### Selection of a crystal by band gap from crystals of 5 elements

To identify which of 9 crystals of 5 elements reaches a band gap of 3.313 eV, within 0.100 eV, the candidates are calculated in turn with PBE0@PBE in GPAW 26.7.0. All calculations were performed on structures relaxed with PBEsol.

Each candidate is listed below with its mean atomic mass, known in advance.

| candidate | structure | mean atomic mass (u) |
|---|---|---|
| BaCaZrHfO6 | Pmmm | 54 |
| CsKY2Cd2N4 | I-42m | 63 |
| SrCaTaGaO6 | I-4 | 47 |
| SrLi2TaNbO7 | I4mm | 41 |
| Ba2Zr3HfSn2O12 | Cm | 58 |
| In4Si2GeSnO14 | Cm | 42 |
| LaNbPb2S3O3 | Pmm2 | 79 |
| ZrHfSiGeO8 | Pm | 42 |
| BaSr2Sn4PbO12 | P4/mmm | 59 |

The choice is guided by earlier results for crystals of 5 elements, in which those with a higher mean atomic mass mostly have a smaller band gap. In4Si2GeSnO14 is calculated first and yields 4.704 eV. Since the target has been exceeded, BaCaZrHfO6 is chosen for its higher mean atomic mass of 54 u, and it gives 5.971 eV. Contrary to the rule of thumb, BaCaZrHfO6 gives a value further from the target, which shows that the mean atomic mass is not the only factor. The search goes on. Since the target has been exceeded, LaNbPb2S3O3 is chosen for its higher mean atomic mass of 79 u, and it gives 3.281 eV. With this result, the search is concluded. This crystal meets the target.